### Finding the biaxial strain in its plane at which Mo3Se5S (single layer) has the desired mean nearest-neighbour distance

Calculations with PW91, run in Quantum ESPRESSO 7.5, are used to find the biaxial strain in its plane that gives Mo3Se5S (single layer) a mean nearest-neighbour distance of 2.4942 Å within 0.0008 Å. Calculations are possible at -0.75, 0, +0.75 and +1.5 % and at no other settings.

A first run is made at +0.75 %. It gives 2.4892 Å. The value obtained is too low. Physically, stretching a crystal usually moves its atoms apart. The search accordingly proceeds to +1.5 %, with a result of 2.4947 Å. Since this is within the tolerance, the search is closed, having taken two runs in total.